# Looking through crystals of space group I-42m for a set effective electron mass

Here are 10 crystals of space group I-42m. We want one whose effective electron mass comes to 2.744 mₑ, within 0.050 mₑ. Candidates are calculated one after another with r2SCAN in VASP 6.6.1. The following table shows the minimum direct gap of each candidate. These values come from earlier calculations.

| candidate | minimum direct gap (eV) |
|---|---|
| MgZn3O4 | 1.84 |
| Zr3TiO8 | 3.97 |
| Ga3InAs4 | 0.61 |
| Ga2CdGeAs4 | 0.42 |
| Ga4SbAsP2 | 0.97 |
| AlAgHg2S4 | 0.90 |
| AlCd2AgTe4 | 1.38 |
| Ga2CdSiAs4 | 0.78 |
| NaAlHg2S4 | 1.46 |
| SrTiAl2O6 | 1.93 |

Earlier results for crystals of space group I-42m show a pattern. Those with a larger minimum direct gap mostly have a larger effective electron mass. That helps steer the search.

The first calculation is for AlAgHg2S4. It yields 0.135 mₑ.

The result falls short. We turn to a crystal with a larger minimum direct gap: Zr3TiO8, at 3.97 eV. Its result is 2.764 mₑ.

This crystal matches 2.744 mₑ closely enough. The search is over.